Finding the pressure that gives Ge3SnTe4 (Pmmm) a chosen volume per atom

We look for the pressure that brings the volume per atom of Ge3SnTe4 (Pmmm) to 27.33 Å³, with a tolerance of 0.06 Å³, using MACE-MPA-0 calculations in MACE 0.3.16. Calculations are possible at 0, 0.5, 1 and 2 GPa, but not at any setting in between.

At 0 GPa, the first calculation gives 28.46 Å³. The value so far is too high. Since pressure lowers the volume per atom, the next setting should be 1 GPa, which gives 27.86 Å³. A linear estimate from the last two runs puts the target at about 1.88 GPa. The nearest setting we can use is 2 GPa, giving 27.33 Å³. The target of 27.33 Å³ is met within the tolerance, and the search ends here.